The question here is which of 12 crystals that contain aluminium has an effective electron mass of 0.29 mₑ, within 0.02 mₑ. We calculate the effective electron mass for one candidate at a time, using PBEsol in GPAW. We start from results that are already available. Earlier calculations give the following values of band gap for the candidates.

| candidate | structure | band gap (eV) |
|---|---|---|
| AlGa5As6 | Cm | 0.556 |
| TaAlO4 | Cmc2_1 | 3.208 |
| SrHfAl2O6 | P4/mmm | 2.128 |
| Al8Sb4As3P | R3m | 0.408 |
| ScAlBi2O6 | P-6m2 | 1.108 |
| Mg2Al3InO8 | Cm | 2.980 |
| SrHfAl2O6 | R32 | 3.693 |
| Al3In2BN6 | P1 | 2.286 |
| AlGa4As5 | Imm2 | 0.659 |
| Zn2AlCuTe4 | Aem2 | 0.927 |
| AlBiO3 | cubic perovskite | 1.524 |
| Li2AlInTe4 | I-4 | 1.768 |

Earlier results suggest a useful rule for crystals that contain aluminium: those with a larger band gap mostly have a larger effective electron mass. The search followed this rule.

1. We start with AlGa5As6, which gives 0.04 mₑ.
2. The last result falls short, so we go to ScAlBi2O6, where the band gap is larger (1.108 eV). The calculation gives 0.29 mₑ.

Since this crystal meets the target, we stop here.